# Data on MoTeSe (single layer): film height versus biaxial strain in its plane

At which biaxial strain in its plane does the film height of MoTeSe (single layer) come to 3.595 Å, within 0.007 Å? The question was answered with PBEsol calculations carried out in GPAW. Runs are available at 0, +1.2, +2.4 and +3.6 % and at no other settings, which means the setting in question can only be one of these.

The initial run is made at 0 % and gives 3.648 Å.

The first run sat at one end of the available settings, and its value came out too high. That left settings on one side only, so the search moved to +1.2 %, which gave 3.611 Å.

The change went the right way but fell short, and a run further along, at +2.4 %, yields 3.575 Å.

Here the search stops short of success: the target 3.595 Å lies between the results for +1.2 % and +2.4 %, with no setting in between, and neither result is within the tolerance. The closer one is +1.2 %, at 3.611 Å, and linear interpolation suggests about +1.7 %.